# Volume per atom among crystals that contain barium

To find which of 12 crystals that contain barium came to a volume per atom of 14.041 Å³, within 0.800 Å³, candidates were calculated singly in SIESTA with WC.

The candidates are listed below with their known mean atomic mass.

| candidate | mean atomic mass (u) |
|---|---|
| BaS (rock salt) | 84.7 |
| BaSnTeS (Pmm2) | 103.9 |
| Ba2ZrPbO6 (P4/mmm) | 66.9 |
| Ba2PdPbO4 (I4/mmm) | 81.5 |
| Ba3Ti2SnO9 (Cmmm) | 51.4 |
| BaTiTe3 (P6_3/mmc) | 113.6 |
| BaZrB2O6 (R-3) | 34.6 |
| BaNa6As (R-3m) | 43.8 |
| Ba2HfTiO6 (Amm2) | 59.7 |
| BaSrMnCoO5 (Pmmm) | 46.5 |
| BaNbO3 (cubic perovskite) | 55.6 |
| BaAgAs (P6_3/mmc) | 106.7 |

In earlier results for crystals that contain barium, those with a higher mean atomic mass tended to have a larger volume per atom. Candidates were chosen with this in mind.

For the first candidate, BaAgAs, the result was 27.044 Å³. The result was too high, so a crystal with a lower mean atomic mass was taken next: Ba2ZrPbO6, whose mean atomic mass is 66.9 u. It gave 15.325 Å³. A straight line through the last two results put the target at a mean atomic mass of about 62.5 u. Of the remaining candidates, Ba2HfTiO6 came nearest, at 59.7 u, and it gave 13.674 Å³. This was the crystal sought, and the search ended after three runs.